Here's the question. At what strain along [0001] under uniaxial stress does the density of Zr5Hf3N8 (P-6m2) reach 9.936 g/cm³, within 0.009 g/cm³? We answer it with LDA calculations in VASP. The choices are -1.5, -0.75, 0, +0.75 and +1.5 %. Those are the only settings we can run.

Let's begin at -1.5 %. We get 10.111 g/cm³. Our value is too high. Because stretching a crystal usually lowers its density, the next step is 0 %. It gives 10.023 g/cm³.

A linear estimate from the last two runs says about +1.48 %. Closest available is +1.5 %. It gives 9.936 g/cm³. This one is within the tolerance. So we are finished. It took three runs.